Which of 9 crystals of three elements has a mean nearest-neighbour distance of 2.8097 Å, within 0.0300 Å? The mean nearest-neighbour distance is calculated for one candidate at a time with PBEsol in the unnamed code.

The mean atomic mass of each candidate is already known:

```
candidate,mean atomic mass (u)
AlIn3Sb4 (P3m1),107.3
LiMn2O4 (Imma),25.8
MgCd2Te3 (Pm),105.3
Al2CoAg (Heusler),55.2
TaV2N3 (P-6m2),54.1
AlCuS2 (I-42d),38.7
LaNi2Ge2 (I4/mmm),80.3
Ca2TaN3 (C2/m),50.5
Sc4InN5 (R-3m),36.5
```

Candidates are selected according to a trend among crystals of three elements: earlier results show that a higher mean atomic mass mostly goes with a larger mean nearest-neighbour distance.

1. Starting with Ca2TaN3, the result is 2.2046 Å.
2. Since the value is too low, MgCd2Te3 follows, with its higher mean atomic mass of 105.3 u. The result is 2.7957 Å.

It is thus the crystal sought, found after two runs.